### Searching crystals of space group P-43m for a target elastic constant C11

We look for a crystal with an elastic constant C11 of 502.3 GPa, allowing 3.0 GPa, among 10 crystals of space group P-43m. One candidate at a time is calculated with PBE in the unnamed code. Earlier calculations give the formation energy for every candidate, as listed below.

```
candidate,formation energy (eV/atom)
Na3CuBr4,-1.2537
Ge3As4,0.0031
Na3CuI4,-1.0349
Si3As4,-0.0187
Ag4SO,-0.0908
Mg3ZnSe4,-1.1084
Zn3Sb2P4,0.1703
ZnHg3Se4,-0.3263
SnC7,1.3188
Na3CuCl4,-1.4266
```

To choose among the candidates, we use what earlier results for crystals of space group P-43m show: a higher formation energy mostly comes with a higher elastic constant C11. First calculated is Na3CuBr4, and the result is 20.9 GPa. Because this is too low, we try SnC7, which has a higher formation energy (1.3188 eV/atom), and obtain 501.6 GPa. The search ends with this crystal, after two runs.